Among 10 crystals of space group P4/mmm that contain iodine, one with a volume per atom of 27.99 Å³ is sought, within 0.70 Å³. The candidates are calculated one by one with PET-MAD-S 1.6 in UPET 0.3.1. The mean atomic mass is already known for each candidate. It is listed below.

```
candidate  mean atomic mass (u)
ScP2S4I                   45.26
NaCuI2                    85.08
Rb2SnPbI6                125.82
CsGeI2Br                 107.85
Cs2AgSbI6                125.69
ScBi2S4I                  89.76
SrCaPI                    71.39
ScAs2S4I                  56.24
Tl2IBr                   153.89
ScSb2S4I                  67.95
```

For crystals of space group P4/mmm that contain iodine, earlier data link mean atomic mass and volume per atom. A higher mean atomic mass mostly comes with a larger volume per atom. The search follows this link.

1. The search starts with Tl2IBr. The result is 35.41 Å³.
2. This is too high. So a crystal with a lower mean atomic mass is next: Cs2AgSbI6, with 125.69 u. It gives 43.97 Å³.
3. Cs2AgSbI6 did not follow the tendency. Its result is further from the target. The mean atomic mass is not the whole story, and the search goes on. To lower the result, ScAs2S4I is taken next, with a lower mean atomic mass of 56.24 u. It gives 27.47 Å³.

The result is within the tolerance of the target. This crystal is the answer, found after three runs.